Dependence of the minimum direct gap of Al2O3 (R-3c) on biaxial strain in the (0001) plane

For Al2O3 (R-3c), the biaxial strain in the (0001) plane was sought at which the minimum direct gap equalled 5.768 eV to within 0.030 eV. The minimum direct gap was calculated with LDA using GPAW. The crystal structures had been relaxed beforehand with PBEsol. The calculations were restricted to 0, +0.75, +1.5 and +2.25 %, and no other settings were available.

Starting at 0 %, the calculation gave a value of 6.006 eV. Because the opening run sat at an extreme of the range and its result exceeded the target, the search continued from the one side left open. Setting +0.75 % was tried next and yielded 5.776 eV. The target was reached at +0.75 %, with a value of 5.776 eV. The search had taken two runs.